The search determines the strain along [111] under uniaxial stress at which the volume per atom of TiN (rock salt) reaches 9.443 Å³ to within 0.008 Å³, using PBE calculations in CP2K. The computed data cover only the settings -3.6, -2.4, -1.2 and 0 %.

Initially, at 0 %, the value is 9.609 Å³.
The value so far is too high. Since stretching a crystal usually gives it more volume, the next run uses -1.2 %, which gives 9.552 Å³.
By a straight line through the two latest runs, the target lies at about -3.5 %, so -3.6 % is next, giving 9.444 Å³.
The target of 9.443 Å³ is thus met within the tolerance.